# Identifying a crystal with a given band gap among crystals that contain phosphorus

Among 10 crystals that contain phosphorus, the crystal with a band gap of 6.448 eV, within 0.070 eV, was searched for by calculating candidates individually with HSE06@PBE in GPAW. Structural relaxation had been performed separately, using PBE, before the properties were calculated. The mean atomic mass, which is already known for every candidate, is listed below.

| candidate | structure | mean atomic mass (u) |
|---|---|---|
| K4BeAsP | R3m | 38.76 |
| AlGaIn2As3P | Pmm2 | 72.76 |
| Al3AsP2 | Cc | 36.30 |
| ZrP2S6 | P4_2/m | 38.39 |
| NaBiP2Se6 | P2_1 | 76.77 |
| NaZnP2HO7 | P-1 | 21.94 |
| Al5GaSb5P | Pm | 70.37 |
| AlB5P6 | Cm | 22.24 |
| Al5GaP6 | P3m1 | 32.54 |
| Ga2In4AsP5 | Pm | 69.04 |

The selection relied on a trend seen in earlier results for crystals that contain phosphorus, in which a higher mean atomic mass usually accompanies a smaller band gap. We began with Ga2In4AsP5, for which the band gap was calculated to be 1.001 eV. The result lies below the target. The next candidate, NaZnP2HO7, has a lower mean atomic mass (21.94 u) and gave 6.452 eV. This crystal thus satisfies the target of 6.448 eV and concludes the search.